The maximum zone-centre phonon frequency without LO shift of B4SbAs3 (Cm) is to be brought to 744.28 cm⁻¹, within 2.00 cm⁻¹. The required biaxial strain in the (001) plane is found by runs with PBEsol, done in VASP 6.6.1. Runs are possible only at -3, -2, -1 and 0 %.

At 0 %, a first value of 705.22 cm⁻¹ is obtained. Too low a value was returned by the first run. That run had been made at an extreme setting. For this reason the remaining candidates all lie on one side, and -1 % is taken next. The result is 718.07 cm⁻¹. The target is placed at about -3.0 % by a straight line through the last two runs. The run at -3 %, the nearest setting, gives 745.03 cm⁻¹. The tolerance is met, so no further runs are needed.